The question considered is which thickness of a film with (001) faces brings the minimum direct gap of MgO (rock salt) to 4.00 eV, with a tolerance of 0.02 eV. It is answered by LDA calculations in CP2K. The search is restricted to the computed settings, namely 4.2, 6.2, 8.3 and 10.4 Å.

The first run, at 4.2 Å, gives 3.69 eV. A value that is too low at the outermost setting leaves only one direction open. This was the outcome of the first run, and the search continued with 6.2 Å, which gave 3.81 eV. The previous step approached the target without reaching it. A run further on, at 10.4 Å, yields 3.99 eV. This value lies within the tolerance of the target, and the search stops after three runs.